# LiAlO2 (R-3m): minimum optical phonon frequency against strain along [0001] under uniaxial stress

Search for the strain along [0001] under uniaxial stress that brings the minimum optical phonon frequency of LiAlO2 (R-3m) to 266 cm⁻¹, within 3 cm⁻¹, using PET-OMat-S calculations in UPET. The available settings are -4.5, -3, -1.5 and 0 %. No runs are possible between or beyond them.

At 0 % the result is 227 cm⁻¹. A value below the target at the end of the range leaves only one direction open. The run with -3 % comes next and gives 267 cm⁻¹. This is close enough to 266 cm⁻¹, so the search ends here, after two runs.